Lattice parameter a of NiCu2Ag3Sn2 (R3m) as a function of pressure

This search finds the pressure that brings the lattice parameter a of NiCu2Ag3Sn2 (R3m) to 4.5246 Å, with a tolerance of 0.0080 Å. All runs were done with PET-OMat-S in UPET. For this question, the choice is limited to 0, 4, 8, 12 and 16 GPa, since those are the only settings at which runs are possible.

We start at 8 GPa. This gives 4.4349 Å.
The current value is too low, and pressure usually shortens the lattice parameters. This points to 4 GPa as the next setting. The run gives 4.4782 Å.
Fitting a straight line to the last two runs gives about -0.3 GPa. The nearest available setting, 0 GPa, yields 4.5291 Å.
This falls inside the tolerance, so no further runs are needed. In total the search took three runs.